**Matching a required minimum direct gap within crystals that contain silicon**

Among 10 crystals that contain silicon, I looked for one with a minimum direct gap of 3.9 eV to within 0.2 eV, running HSE06@PBE in GPAW 26.7.0 on one candidate after the other. Before these calculations, the structures had been relaxed with PBE.

For each candidate the mean atomic mass is already available, as listed here.

<table>
<tr><th>candidate</th><th>structure</th><th>mean atomic mass (u)</th></tr>
<tr><td>Mg4SiGe</td><td>R-3m</td><td>33.0</td></tr>
<tr><td>SiO2</td><td>C222_1</td><td>20.0</td></tr>
<tr><td>Si14GeSn</td><td>P-4m2</td><td>36.5</td></tr>
<tr><td>Y2Si3As4O3</td><td>P-42_1m</td><td>50.8</td></tr>
<tr><td>Cd2SiO4</td><td>I4/mmm</td><td>45.3</td></tr>
<tr><td>GeSiO3</td><td>Amm2</td><td>29.7</td></tr>
<tr><td>SnSiO4</td><td>I4_1/a</td><td>35.1</td></tr>
<tr><td>Si5GeN8</td><td>I-4</td><td>23.2</td></tr>
<tr><td>LuAlSi2O7</td><td>C2/m</td><td>33.6</td></tr>
<tr><td>SiGe2SnO8</td><td>P3</td><td>35.0</td></tr>
</table>

In earlier results for crystals that contain silicon, the mean atomic mass and the minimum direct gap mostly move in opposite directions. A higher mean atomic mass therefore points to a smaller minimum direct gap, and that guides the choice. I started with Si5GeN8 and got a minimum direct gap of 5.2 eV. The result is above the target, so I moved to a crystal with a higher mean atomic mass, namely GeSiO3 at 29.7 u. It gives 3.9 eV. That is within the tolerance, so this crystal is the one being looked for.